Matching a target shear modulus within crystals that contain oxygen

Aim: among 13 crystals that contain oxygen, find one with a shear modulus of 95.3 GPa, within 2.0 GPa. Candidates are calculated one by one with MACE-MPA-0 in MACE.

Earlier calculations already provide the formation energies of the candidates, shown here:

| candidate | structure | formation energy (eV/atom) |
|---|---|---|
| Ga2InBiO6 | P-3m1 | -1.7329 |
| GaInCu2O4 | P-6m2 | -1.3292 |
| LiLaZrTiO6 | P2/m | -3.1687 |
| Cs5RbBr2O2 | I4/mmm | -1.3623 |
| LuSiO | R-3m | -2.3078 |
| BeO | wurtzite | -2.8810 |
| ZnAl2Ga2CdO8 | Imm2 | -2.2538 |
| Zn6Al3GaO12 | Cm | -2.0894 |
| TaAlPb2O6 | P4/mmm | -2.3482 |
| ThZr2O6 | C2/m | -3.6610 |
| SrTi2SnO6 | Fm-3m | -2.8306 |
| Ba3Zr2SnO9 | P4/mmm | -3.0311 |
| KLaSn2O6 | Pmm2 | -2.2705 |

Since a higher formation energy has mostly meant a lower shear modulus for crystals that contain oxygen in earlier results, the next candidate is picked by its formation energy.

KLaSn2O6 comes first. Its shear modulus is 82.0 GPa. Since the result falls short of the target, the next candidate is chosen with a lower formation energy. This is SrTi2SnO6, with a formation energy of -2.8306 eV/atom, and its calculation yields 96.6 GPa. That matches the target of 95.3 GPa, so this is the crystal sought, found after two runs.